## Density of BaSrZr2O6 (P4/mmm) as a function of biaxial strain in the (001) plane

We look for the biaxial strain in the (001) plane at which BaSrZr2O6 (P4/mmm) has a density of 5.59 g/cm³. A deviation of up to 0.02 g/cm³ is accepted. Each run is a PBEsol calculation with VASP. The list of possible settings is fixed: 0, +1.2, +2.4 and +3.6 %. Runs at other settings are not possible.

At 0 %, the first calculation gives 5.80 g/cm³.

The last result is too high. The relevant physics is that stretching a crystal usually lowers its density. +1.2 % lies on the side this suggests. Its result is 5.69 g/cm³.

A linear estimate from the last two points puts the target near +2.3 %. We run +2.4 %, the closest setting. It gives 5.59 g/cm³.

The result falls within the tolerance. The search is done, with three runs in total.